## Which of the crystals that contain scandium has the effective hole mass we want

We have 10 crystals that contain scandium and want one whose effective hole mass is 0.68 mₑ, give or take 0.04 mₑ. We calculate the effective hole mass for one candidate after another with rVV10 in the unnamed code. Earlier calculations already give the band gap of each candidate, so we list them here.

| candidate | band gap (eV) |
|---|---|
| ScPbPI2 (P-6m2) | 0.59 |
| Sc3BiTe2Se4 (Cm) | 0.84 |
| Sc2GeTe2S2 (R3m) | 0.40 |
| MgSc2Se4 (R-3m) | 1.42 |
| ScPbPCl2 (P-6m2) | 0.75 |
| ScGeSb3S7 (P3m1) | 0.69 |
| ScPbPBr2 (P-6m2) | 0.96 |
| ScInTe3 (Cmc2_1) | 0.30 |
| Sc2TeSe2 (R3m) | 0.42 |
| ScGeSbS4 (R3m) | 0.37 |

Among crystals that contain scandium, a larger band gap mostly goes with a larger effective hole mass, judging by earlier results. That guides our choice here.

1. We start with Sc2TeSe2, and its effective hole mass comes out at 0.41 mₑ.
2. That is too low, so we pick a crystal with a larger band gap: ScGeSb3S7, at 0.69 eV, which gives 0.94 mₑ.
3. The linear estimate from our last two results points to a band gap of about 0.56 eV. We take ScPbPI2, nearest at 0.59 eV, and get 0.66 mₑ.

This crystal meets 0.68 mₑ, and we need to look no further.